A series of PBEsol calculations in VASP 6.6.1 was undertaken to establish the pressure at which the lattice parameter c of Al7GaN8 (Cm) lies within 0.01 Å of 10.70 Å. Runs are possible at 0, 2.5, 5 and 7.5 GPa and at no other settings.

The initial run was made at 0 GPa and produced 10.81 Å.
Because pressure usually shortens the lattice parameters, a value that is too high indicates which side of the range to pursue. The run at 2.5 GPa was chosen on that basis and yields 10.77 Å.
A straight line through the last two runs reaches the target at about 6.9 GPa. The nearest available setting is 7.5 GPa, which gave 10.69 Å.
This lies within the tolerance of the target, and the search is concluded after three runs.